Search over the biaxial strain in the (0001) plane for a target volume per atom in NiTe (NiAs type)

We determine the biaxial strain in the (0001) plane at which the volume per atom of NiTe (NiAs type) reaches 17.498 Å³ within 0.010 Å³, using PBEsol calculations in GPAW. Calculations are available only at the following settings: -0.5, 0, +0.5 and +1 %.

At +1 %, the initial calculation yields 17.787 Å³. The current value is too high. Since stretching a crystal usually gives it more volume, the next run uses +0.5 % and gives 17.688 Å³. A straight line through the last two runs reaches the target at about -0.46 %. The nearest available setting, -0.5 %, gives 17.498 Å³. The target of 17.498 Å³ is thus reached within tolerance after three runs.